Here we search 14 crystals that contain indium for a volume per atom of 18.0 Å³, to within 0.7 Å³. Each candidate is calculated in turn with PET-MAD-S 1.6, using UPET 0.3.1.

Here is the mean atomic mass of every candidate, which is known beforehand.

```
candidate     structure  mean atomic mass (u)
TaInS2            P-6m2                 89.97
GaInAsP              Pm                 72.61
InGeSbS4          I-4m2                 62.49
ScAlIn4As2N4       P3m1                 61.42
GaIn5As6             Cm                 91.11
In3W              Fm-3m                132.07
In2Cu              Cmmm                 97.73
Y4Sc3InN8          P2/m                 44.84
GaIn2Sb2As           C2                102.97
AlIn4Sb2P3          R3m                 82.27
InB5N6             P31m                 21.08
Sc2InB3N6          Amm2                 26.77
Ga4InAs3P2          R3m                 68.04
NaInGeF6          F-43m                 36.05
```

Previous results for crystals that contain indium point to a simple pattern. Where the mean atomic mass is higher, the volume per atom is mostly larger as well, and the search follows that. We start with Y4Sc3InN8. Its volume per atom comes out at 13.2 Å³. The result is below the target. Moving to a higher mean atomic mass, we try Ga4InAs3P2 (68.04 u), which gives 22.9 Å³. The last two results, taken on a straight line, suggest a mean atomic mass of roughly 56.32 u. Nearest to that among the rest is ScAlIn4As2N4 (61.42 u), giving 18.0 Å³. That is a match, which ends the search after three runs.